**Searching sheets that contain sulfur for a target electron affinity**

Which of 12 sheets that contain sulfur has an electron affinity of 4.0 eV, to within 0.1 eV? Calculations with optB88-vdW in SIESTA, one candidate at a time, answer this. Before these calculations, all structures had been relaxed using PBE+D3(BJ). Earlier calculations provide the band gap for every candidate, shown here.

| candidate | form | band gap (eV) |
|---|---|---|
| GaS | 4 layers | 1.8 |
| SnP2S6 | 2 layers | 1.2 |
| Zr3HfS8 | single layer | 1.1 |
| HfS3 | 2 layers | 1.0 |
| In2SeS | single layer | 1.8 |
| Ga2SeS | 2 layers | 1.8 |
| WMo2S6 | single layer | 1.7 |
| SnS2 | single layer | 1.5 |
| ZrSnS4 | single layer | 0.2 |
| MoSeS | single layer | 1.6 |
| WSeS | 4 layers | 0.9 |
| Pt2Se3S | single layer | 0.2 |

Among sheets that contain sulfur, a larger band gap has mostly gone with a smaller electron affinity in earlier results. We use this to choose the next candidate.

1. For SnS2, the first candidate, the calculated electron affinity is 5.4 eV.
2. This is above the target, so we move to a crystal with a larger band gap, namely GaS (1.8 eV), which gives 4.0 eV.

This crystal is the one sought, which ends the search after two runs.